Among 11 crystals of space group Cmmm, one with a mean nearest-neighbour distance of 2.1426 Å (tolerance 0.0300 Å) is sought. Each candidate is calculated in turn at the PBEsol level in the unnamed plane-wave code. Known values of the mean atomic mass for all candidates are given in the following table.

| candidate | mean atomic mass (u) |
|---|---|
| BaSrZr2O6 | 50.34 |
| TaRu | 141.01 |
| YSc2F9 | 29.15 |
| NiCu | 61.12 |
| Y2AlGaPt8 | 152.93 |
| Ge3Sn | 84.15 |
| Hf3NbN4 | 85.55 |
| HfTi3N4 | 47.26 |
| Pt7Ir | 194.72 |
| TaNbAl10Pt4 | 82.75 |
| HfTi2MoO8 | 41.51 |

Earlier results show that mean nearest-neighbour distances of crystals of space group Cmmm mostly rise with their mean atomic masses. The choice of candidates follows this.

1. The search starts with TaRu, which gives 2.6920 Å.
2. The result exceeds the target. The next candidate has a lower mean atomic mass: HfTi2MoO8 (41.51 u), which gives 1.9781 Å.
3. Fitting a straight line to the last two points, the target corresponds to a mean atomic mass near 64.44 u. NiCu, at 61.12 u, is the nearest candidate left and yields 2.4184 Å.
4. The linear estimate is a mean atomic mass of about 48.84 u. Among the candidates not yet calculated, BaSrZr2O6 is closest with 50.34 u. It gives 2.2116 Å.
5. From a straight line through the two most recent results, the target lies at a mean atomic mass of about 46.74 u. The next run is therefore HfTi3N4 (mean atomic mass 47.26 u), giving 2.1271 Å.

This meets the target of 2.1426 Å, so the search ends with this crystal after five runs.